The question for this part of the work was at what thickness of a hydrogen-capped film with (11-20) faces the minimum direct gap of Ge3Sn (P3m1) comes to 1.217 eV, within 0.100 eV. We answered it with PBEsol calculations in the unnamed code. The set of settings we were able to run comprises 4.2, 6.2, 8.3 and 10.4 Å and nothing else.

At 10.4 Å, the first calculation returned 0.795 eV.

Since the first result was too low and had come from a setting at the edge of the range, every remaining candidate lay on a single side of it. The search moved to 8.3 Å, and this run gave 1.209 eV. Since this is within the tolerance, the search was complete.